Finding the pressure that gives In4SbAsP2 (P-4m2) a chosen mean nearest-neighbour distance

I want to find the pressure at which In4SbAsP2 (P-4m2) has a mean nearest-neighbour distance of 2.582 Å, within 0.005 Å. For this I use GFN1-xTB in tblite. I can only run the calculation at 0, 2, 4, 6 and 8 GPa, so I will restrict the search to these settings.

I begin at 0 GPa, which gives 2.622 Å. I have a value that is too high. Because pressure usually brings the atoms closer together, the next setting to try is 2 GPa, and it yields 2.594 Å. That moved in the right direction, though not far enough. The next run is at 4 GPa, further on, and gives 2.571 Å. Between 2 GPa and 4 GPa there is no further setting to try, and the target 2.582 Å lies between their results. Neither result is within the tolerance. I take 4 GPa as the closest, giving 2.571 Å, and estimate by a straight line that 3.0 GPa would hit the target.